Selection among crystals of space group P-31m of a crystal with a prescribed elastic constant C11

One of 9 crystals of space group P-31m with an elastic constant C11 of 64.98 GPa, within a tolerance of 2.00 GPa, is sought. The candidates are calculated in turn with rVV10, using the unnamed plane-wave code.

From earlier calculations, the mean nearest-neighbour distance is known for each of the candidates. The table below gives these values.

| candidate | mean nearest-neighbour distance (Å) |
|---|---|
| ScSiSe3 | 2.4028 |
| ScSiS3 | 2.2608 |
| InGeTe3 | 2.6907 |
| GaGeTe3 | 2.6595 |
| AlSnTe3 | 2.8333 |
| ScSiTe3 | 2.5931 |
| AlGeTe3 | 2.6478 |
| GeBiTe3 | 2.7341 |
| HfTi2Se6 | 2.6095 |

Among crystals of space group P-31m, earlier results indicate that the elastic constant C11 is mostly lower where the mean nearest-neighbour distance is larger. The candidates are selected with this in mind.

As the first candidate, ScSiTe3 is taken. Its elastic constant C11 comes out as 74.88 GPa. To lower the result, a crystal with a larger mean nearest-neighbour distance is required, and GaGeTe3, with 2.6595 Å, is selected. It gives 65.24 GPa. This crystal meets the target of 64.98 GPa within the tolerance and is thus the one that was sought. The search required two runs.